The question is which of 12 elemental crystals has a shear modulus of 59.4 GPa, within 6.0 GPa. Candidates were calculated one after another with TPSS using VASP 6.6.1.

Earlier calculations have provided the mean nearest-neighbour distance for each candidate. These values are given below.

| candidate | structure | mean nearest-neighbour distance (Å) |
|---|---|---|
| Ir | fcc | 2.73 |
| Rh | fcc | 2.69 |
| Ti | fcc | 2.89 |
| Cu | fcc | 2.53 |
| Al | fcc | 2.84 |
| Pd | fcc | 2.76 |
| Ta | bcc | 2.85 |
| Sb | Pm-3m | 3.09 |
| Au | fcc | 2.91 |
| W | bcc | 2.75 |
| Bi | Pm-3m | 3.25 |
| Ge | Pm-3m | 2.64 |

For elemental crystals, earlier results indicate that the shear modulus is mostly lower where the mean nearest-neighbour distance is larger. This was taken into account when the candidates were chosen.

The search was begun with Sb, for which 22.0 GPa was obtained. As the value fell short of the target, Au, whose mean nearest-neighbour distance is smaller at 2.91 Å, was calculated next and gave 26.8 GPa. This result is too low, so a candidate with a smaller mean nearest-neighbour distance was taken next: Al, with a mean nearest-neighbour distance of 2.84 Å. It gave 34.7 GPa. Drawing a straight line through the last two results gives a mean nearest-neighbour distance of about 2.62 Å. Calculation of Ge, the nearest remaining candidate at 2.64 Å, yielded 19.6 GPa. Against the rule of thumb, Ge led away from the target. The mean nearest-neighbour distance is thus not the sole factor, and further candidates were considered. As the value fell short of the target, Cu, whose mean nearest-neighbour distance is smaller at 2.53 Å, was calculated next and gave 60.9 GPa. This crystal was therefore identified as the one sought, after five runs.